At which strain along [001] under uniaxial stress does the phonon-limited electron mobility at 300 K along the stress of SiC (zinc blende) come to 951 cm²/(V s), within 100 cm²/(V s)? This is determined with PBEsol in Quantum ESPRESSO. The mobility also draws on other calculations: HSE06 bands from VASP, and GGA electron–phonon couplings from Quantum ESPRESSO. No settings other than -1, 0, +1 and +2 % were considered in the runs.

The search is started at 0 %, which gives 2025 cm²/(V s). As the result is too high and its dependence on the setting is not yet known, +1 % is tried as a second point. It yields 2917 cm²/(V s).

A straight line through the last two runs reaches the target at about -1.2 %. The nearest available setting, -1 %, gives 1007 cm²/(V s). The target is thus met within the tolerance after three runs.